## Ge5C7 (P3m1): the biaxial strain in the (0001) plane required for a prescribed density

We sought the biaxial strain in the (0001) plane at which the density of Ge5C7 (P3m1) reaches 5.596 g/cm³, within 0.010 g/cm³, using GFN1-xTB calculations in tblite. Runs can be carried out only at -3, -2, -1 and 0 %, with no intermediate settings.

A first calculation at 0 % gives a value of 5.316 g/cm³. It is known that stretching a crystal usually lowers its density. As the value reached so far is too low, the search moves to the side this points to, where -2 % gives 5.500 g/cm³. A straight line through the last two runs reaches the target at about -3.0 %. The nearest available setting is -3 %, which gives 5.595 g/cm³. Since this is within the tolerance, the search is complete after three runs.

For completeness, every run discussed in this section is collected in the following table in chronological order.

| strain (%) | density (g/cm³) |
|---|---|
| 0 | 5.316 |
| -2 | 5.500 |
| -3 | 5.595 |